**Which of the films with (100) faces has the wanted electron affinity**

Here, 8 films with (100) faces are candidates, and the task is to find one whose electron affinity is 1.24 eV, within 0.10 eV. Electron affinity is calculated for each in turn with BLYP in SIESTA. Relaxation of the structures had been done with PBEsol in advance.

Values of the band gap from earlier calculations are collected below for all candidates.

```
candidate,crystal structure,film,band gap (eV)
TiO2(100),C2/m,11.7 Å,2.802
GaCuO2(100),Pna2_1,13.3 Å,0.235
NbGaO4(100),I-4m2,3.8 Å,3.888
KCu3S2(100),C2/m,19.8 Å,0.588
BaCdPF(100),P4/nmm,8.6 Å,1.351
Na5Br2Cl3(100),C2/m,18.2 Å,4.714
NbCoO4(100),C2/m,5.8 Å,0.240
Al3As2P(100),I-4m2,7.9 Å,1.356
```

Earlier results for films with (100) faces show that those with a larger band gap mostly have a smaller electron affinity, and this guides the choice. KCu3S2(100) is the first candidate. Its electron affinity is 2.46 eV. Al3As2P(100) follows, as its band gap of 1.356 eV is larger and the last result was too high. The result is 3.72 eV. With Al3As2P(100), the result moved away from the target, against expectation from band gap. Other factors play a part, and the search goes on. Since the result is too high, NbGaO4(100) is chosen for its larger band gap (3.888 eV). It gives 3.73 eV. NbGaO4(100) moved the result away from the target. Band gap is evidently not the only factor, and the search continues. Since the result is too high, Na5Br2Cl3(100) is chosen for its larger band gap (4.714 eV). It gives 1.22 eV. The search is complete, since this crystal's result is within the tolerance.